This section determines the biaxial strain in the (0001) plane at which the mean nearest-neighbour distance of Hf6O (P-31c) reaches 2.278 Å, within 0.001 Å, using r2SCAN calculations in the unnamed code. Runs can be carried out at -1, 0, +1 and +2 %, and at no other setting.

The first run, at 0 %, gives 2.263 Å.

Physical reasoning fixes the next step. The present value is too low, and stretching a crystal usually moves its atoms apart, so the search continues with +2 %, giving 2.278 Å.

This is within the tolerance, and the search ends after two runs.